## Selecting among crystals that contain gallium by minimum direct gap

This section identifies which of 11 crystals that contain gallium reaches a minimum direct gap of 3.2 eV to within 0.1 eV. Each candidate is calculated in turn with LDA in GPAW. The geometries entering these calculations had been relaxed with PBEsol.

Below, each candidate is listed with its known mean atomic mass.

<table>
<tr><th>candidate</th><th>mean atomic mass (u)</th></tr>
<tr><td>YAl3Ga2N6 (P3m1)</td><td>32.78</td></tr>
<tr><td>GaAlP2 (P-4m2)</td><td>39.66</td></tr>
<tr><td>Mg2ScGa3O8 (R-3m)</td><td>30.77</td></tr>
<tr><td>Al7Ga2As6P3 (Cm)</td><td>48.38</td></tr>
<tr><td>Al2GaAs2P (P3m1)</td><td>50.75</td></tr>
<tr><td>YSc3Ga2N6 (Cm)</td><td>37.27</td></tr>
<tr><td>Al3Ga4P3N4 (Cm)</td><td>36.34</td></tr>
<tr><td>GaAl3As4 (P3m1)</td><td>56.29</td></tr>
<tr><td>AlGaInN3 (Cm)</td><td>42.26</td></tr>
<tr><td>YAl2GaN4 (P-42m)</td><td>33.58</td></tr>
<tr><td>Al2GaAs3 (P3m1)</td><td>58.08</td></tr>
</table>

Earlier results for crystals that contain gallium link a higher mean atomic mass to a smaller minimum direct gap in most cases, and the candidates are chosen accordingly.

As the first candidate, YAl2GaN4 has a minimum direct gap of 2.6 eV. To raise the result, we select Mg2ScGa3O8, with a lower mean atomic mass of 30.77 u. Its value is 3.2 eV. With a result matching 3.2 eV, this crystal is the one sought, identified after two runs.